## Finding the biaxial strain in the (0001) plane that gives CaAlSi (P-6m2) the wanted mean nearest-neighbour distance

So here's the problem: for CaAlSi (P-6m2), what biaxial strain in the (0001) plane gives a mean nearest-neighbour distance of 2.7110 Å, to within 0.0010 Å? We'll work it out with MACE-MPA-0 calculations in MACE 0.3.16. We can only run the calculation at a fixed set of settings, namely 0, +0.5, +1 and +1.5 %.

Our first setting is +1 %, and it gives 2.7201 Å. The current value is too high. It is known that stretching a crystal usually moves its atoms apart. Following that, the next setting is 0 %, with a result of 2.7009 Å. A straight line through the last two results hits the target at roughly +0.53 %. The nearest setting to that is +0.5 %, which gives 2.7105 Å. So the result falls within the tolerance, and the search is finished after three runs.